For K2BrCl (P4/mmm), the pressure is varied until the volume per atom equals 28.928 Å³ within 0.300 Å³. All runs use PBE in Quantum ESPRESSO. Calculations are possible at 0, 1.5, 3 and 4.5 GPa and at no other setting.

First, 3 GPa is tried, giving 30.427 Å³.

So far the result is too high. It is known that pressure lowers the volume per atom. The next setting was therefore 4.5 GPa, which gave 28.997 Å³. With this, the target of 28.928 Å³ is matched within the tolerance. The search ends here.